Which of 10 crystals of space group P6_3/mmc has a maximum zone-centre phonon frequency without LO shift of 556.64 cm⁻¹, within 20.00 cm⁻¹? To answer this, the maximum zone-centre phonon frequency without LO shift is calculated candidate by candidate at the PET-OMAD-S level using UPET.

Known values of the mean atomic mass for all candidates are summarised as follows.

```json
[
  {"candidate": "WP2", "mean atomic mass (u)": 82},
  {"candidate": "K3As", "mean atomic mass (u)": 48},
  {"candidate": "YAl3", "mean atomic mass (u)": 42},
  {"candidate": "SrAuSb", "mean atomic mass (u)": 135},
  {"candidate": "GaAgO2", "mean atomic mass (u)": 52},
  {"candidate": "GaInSe3", "mean atomic mass (u)": 84},
  {"candidate": "Pt2Sb3", "mean atomic mass (u)": 151},
  {"candidate": "VZn3N3", "mean atomic mass (u)": 41},
  {"candidate": "LiMg2Pt", "mean atomic mass (u)": 63},
  {"candidate": "Sc2Ge", "mean atomic mass (u)": 54}
]
```

Earlier results for crystals of space group P6_3/mmc indicate that those with a higher mean atomic mass mostly have a lower maximum zone-centre phonon frequency without LO shift, and this trend guides the choice of candidates. The first candidate, K3As, gives a maximum zone-centre phonon frequency without LO shift of 137.33 cm⁻¹. As this falls short of the target, a crystal with a lower mean atomic mass is chosen next: VZn3N3, with 41 u, which gives 847.15 cm⁻¹. A linear estimate from the last two results suggests that the target corresponds to a mean atomic mass near 44 u. The nearest remaining candidate is YAl3, with 42 u, which yields 314.13 cm⁻¹. The search concludes without identifying a suitable crystal. The data gathered so far, together with the search criterion, place the required mean atomic mass in the range 41 u to 42 u, yet no candidate still awaiting calculation lies in this range. The nearest value, 314.13 cm⁻¹, belongs to YAl3.